Which biaxial strain in the (001) plane gives Si2GeN4 (P2_1/m) an effective hole mass of 1.117 mₑ, to within 0.004 mₑ? Runs with PBE in GPAW settle the question. You can run the calculation only at -1.6, -0.8, 0, +0.8 and +1.6 %.

The first run, at 0 %, gives 1.142 mₑ. Too high, and with only one point you cannot tell the direction. The next run, at +1.6 %, gives 1.109 mₑ. The runs at 0 % and +1.6 % enclose the target. The next run, at +0.8 % in between, yields 1.120 mₑ. That meets the target within the tolerance. The search ends here, after three runs. Exactly 1.117 mₑ corresponds to about +1.018 %, interpolated between the runs.